**A target minimum direct gap among crystals that contain potassium**

We have 10 crystals that contain potassium and want the one whose minimum direct gap is 2.7 eV, give or take 0.1 eV. Using LDA in VASP 6.6.1, we compute the minimum direct gap candidate by candidate. The structures used here had already been relaxed with PBEsol. Each candidate's mean atomic mass is known in advance, and the table lists it.

```
candidate,mean atomic mass (u)
K2InAgCl6 (Fm-3m),51.4
K2PdO2 (Immm),43.3
K2S3 (Cmc2_1),34.9
KLaS2 (R-3m),60.5
K2BrClO6 (R3m),29.0
K2TaNbO6 (Fm-3m),44.8
KInSe2 (I-42d),78.0
KLaZr2O6 (Amm2),45.6
KScZr2O6 (Amm2),36.2
KBe2BO3F2 (R-3c),17.1
```

We can use a trend from earlier results. For crystals that contain potassium, the minimum direct gap is mostly smaller where the mean atomic mass is higher.

We begin with KScZr2O6, which gives 3.7 eV. Above the target, so we choose KLaZr2O6, whose mean atomic mass of 45.6 u is higher, and obtain 3.4 eV. A straight line through the last two results puts the target at a mean atomic mass of about 67.5 u. Of those left, KLaS2 comes nearest (60.5 u), and it gives 2.7 eV. So this is the crystal we wanted, and the search ends here.